## Matching a target mean nearest-neighbour distance within crystals of space group I-43d

The question is which of 10 crystals of space group I-43d reaches a mean nearest-neighbour distance of 2.650 Å within 0.030 Å. Each candidate gets its own r2SCAN calculation in GPAW. For each candidate the table gives the known mean atomic mass.

| candidate | mean atomic mass (u) |
|---|---|
| In | 114.82 |
| Ge3As4 | 73.94 |
| Y2C3 | 42.77 |
| Hf3P4 | 94.20 |
| Zn | 65.38 |
| Sn | 118.71 |
| Ga | 69.72 |
| Al | 26.98 |
| Hf3As4 | 119.31 |
| La4Rh3 | 123.48 |

Earlier results for crystals of space group I-43d show that those with a higher mean atomic mass mostly have a larger mean nearest-neighbour distance. I use this to guide the choice.

1. The first run, on Hf3As4, gives 2.753 Å.
2. That is too high, so I take a crystal with a lower mean atomic mass: In, with 114.82 u. It gives 3.178 Å.
3. With In the value went the wrong way, contrary to the rule of thumb. The mean atomic mass alone does not decide it, and I go on. To bring the value down I go to a lower mean atomic mass: Ga at 69.72 u gives 2.800 Å.
4. The last two results define a straight line that reaches the target at a mean atomic mass of about 51.82 u. Of the candidates not yet calculated, Y2C3 (42.77 u) is closest, and its result is 1.801 Å.
5. Drawing a straight line through the two most recent results, the target corresponds to a mean atomic mass of roughly 65.67 u. Of the candidates left, Zn (65.38 u) is nearest, and its result is 2.661 Å.

The result is close enough to 2.650 Å, which makes this the crystal I was after.